Our question is which of 12 crystals that contain carbon has a formation energy equal to 0.348 eV/atom, within a tolerance of 0.030 eV/atom. We answer it by calculating one candidate at a time, with rev-vdW-DF2 in VASP.

We already know the mean atomic mass of all candidates. It is listed below.

| candidate | mean atomic mass (u) |
|---|---|
| Zn3SeC (R32) | 57.4 |
| TiSi2SnC2 (P3m1) | 41.1 |
| GePb5C4 (P3m1) | 115.7 |
| Si4GeC3 (P6_3mc) | 27.6 |
| Si3GeSn2C4 (P3m1) | 44.2 |
| Ti3VC4 (Pm-3m) | 30.3 |
| CrBC (R-3m) | 24.9 |
| YZnTlC2 (P-4m2) | 76.5 |
| Hf2Si3Sn2C3 (R3m) | 71.5 |
| SiSnPbC (Pmm2) | 91.5 |
| CoC2S2N2 (C2/m) | 25.0 |
| SiGe3C2 (P3m1) | 45.0 |

Among crystals that contain carbon, a higher mean atomic mass has mostly gone together with a higher formation energy in earlier results. This helps us decide which candidate to try next.

A first calculation is made for Zn3SeC. The result is 0.158 eV/atom. Since the value is too low, the next candidate should have a higher mean atomic mass. We take Hf2Si3Sn2C3 (71.5 u) and find 0.375 eV/atom. With this result we have found the crystal we were looking for, and no further candidates need to be examined.